The aim was to identify the biaxial strain in the (0001) plane at which HgCdSe2 (P3m1) has an in-plane stress of 0.40 GPa, within 0.08 GPa. To this end, PBEsol calculations were carried out with SIESTA 5.4.2. The search is limited to the values -1, -0.5, +0.5 and +1 %, at which calculations can be performed.

A first run at +1 % gave 0.77 GPa.

The value obtained so far was too high. Since more stretching needs more tensile stress, the search moved to −0.5 %, which gave −0.36 GPa.

From a straight line through the two most recent points, the target is expected at about +0.51 %. The run at +0.5 %, the nearest available setting, yielded 0.40 GPa.

Agreement within the tolerance was thereby reached after three runs, and the search was ended.